The aim is to find the biaxial strain in the (001) plane at which Sb2O3 (Pccn) has a density of 5.67 g/cm³ to within 0.02 g/cm³. Each run is a PBEsol calculation in VASP 6.6.1. Runs are restricted to 0, +1.5, +3 and +4.5 %, with no intermediate settings possible.

Starting from 0 % gives 5.98 g/cm³. The search moves to +3 %, because the value is too high and stretching a crystal usually lowers its density. The result there is 5.66 g/cm³. With the result this close to 5.67 g/cm³, within the tolerance, no further runs are needed. The search took two runs.